Setting the volume per atom of Zr2NbO6 (P-3m1) through control of biaxial strain in the (11-20) plane

For Zr2NbO6 (P-3m1), the biaxial strain in the (11-20) plane is sought at which the volume per atom comes to 11.14 Å³, with a tolerance of 0.01 Å³. Each run uses PET-OMat-S as implemented in UPET. The available runs are restricted to the settings -1, -0.5, 0, +0.5 and +1 %.

The first run, at 0 %, gives 11.01 Å³.

As the current value is too low and stretching a crystal usually gives it more volume, the search moves to +1 %. The result there is 11.14 Å³. The result agrees with the target of 11.14 Å³ within the tolerance, so no further run is needed.